At which biaxial strain in the (001) plane does ZrS3 (P2_1/m) reach a density of 3.540 g/cm³, within 0.010 g/cm³? We answer this with rVV10 calculations in the unnamed plane-wave code. We can run at -2, -1, 0, +1 and +2 % only.

At 0 %, the first result is 3.635 g/cm³.

Next comes +2 %, chosen because stretching a crystal usually lowers its density and the value so far is too high. This run gives 3.540 g/cm³.

The target of 3.540 g/cm³ is thus met within the tolerance after two runs.